The task was to find the biaxial strain in the (001) plane that brought the density of LuAlNiRe (F-43m) to 11.79 g/cm³, within 0.02 g/cm³. Calculations were done with PBEsol in VASP. Runs were possible only at 0, +1.2, +2.4 and +3.6 %.

The first run, at 0 %, gave 12.04 g/cm³.

So far the value had been too high. As stretching a crystal usually lowers its density, the search continued at +1.2 %, where the result was 11.93 g/cm³.

A straight line through the last two runs reached the target at about +2.7 %. The nearest available setting was +2.4 %, which gave 11.80 g/cm³.

It was within the tolerance, so the search stopped there.